Search over strain along [100] under uniaxial stress for a target mean nearest-neighbour distance of Ni2PdPt (C2/m)

The mean nearest-neighbour distance of Ni2PdPt (C2/m) was to be brought to 2.6388 Å, within 0.0030 Å, by choice of the strain along [100] under uniaxial stress. The runs used SevenNet-l3i5 in SevenNet. Only the settings -2, -1, 0, +1 and +2 % were available for the runs.

A first run at -1 % gave 2.6025 Å. The next setting, 0 %, was chosen on the side indicated by the fact that stretching a crystal usually moves its atoms apart, as the value so far was too low. It gave 2.6185 Å. A straight line through the last two runs reached the target at about +1.3 %. The nearest setting available, +1 %, gave 2.6305 Å. A linear estimate from the last two runs put the target at about +1.7 %. The run was made at +2 %, the nearest available, and gave 2.6385 Å. The value lay within the tolerance, which ended the search.